Aim: find among 16 crystals of space group P4/mbm one whose density is 1.31 g/cm³, within 0.30 g/cm³. Candidates are run one by one with PBE in the unnamed plane-wave code. The mean atomic mass of every candidate is already known and is listed below.

<table>
<tr><th>candidate</th><th>mean atomic mass (u)</th></tr>
<tr><td>Si3B2</td><td>21</td></tr>
<tr><td>W3Si2</td><td>122</td></tr>
<tr><td>AlH3</td><td>8</td></tr>
<tr><td>K3F2</td><td>31</td></tr>
<tr><td>KTaS3</td><td>63</td></tr>
<tr><td>Nb3Si2O</td><td>58</td></tr>
<tr><td>Si2B3</td><td>18</td></tr>
<tr><td>Al2Pt</td><td>83</td></tr>
<tr><td>Al2C3</td><td>18</td></tr>
<tr><td>Ca</td><td>40</td></tr>
<tr><td>YSiF3</td><td>35</td></tr>
<tr><td>Si</td><td>28</td></tr>
<tr><td>As</td><td>75</td></tr>
<tr><td>Al3Ni2</td><td>40</td></tr>
<tr><td>Zr3P2</td><td>67</td></tr>
<tr><td>P</td><td>31</td></tr>
</table>

For crystals of space group P4/mbm, earlier data show a higher density mostly accompanying a higher mean atomic mass. That trend informs which candidate comes next.

A first run on Zr3P2 returns a density of 6.23 g/cm³. Too high. Moving to a lower mean atomic mass, we try Si2B3 (18 u), which gives 2.87 g/cm³. Above target, hence a candidate with a lower mean atomic mass: AlH3, with 8 u, giving 1.31 g/cm³. This crystal is the one sought, and the search ends.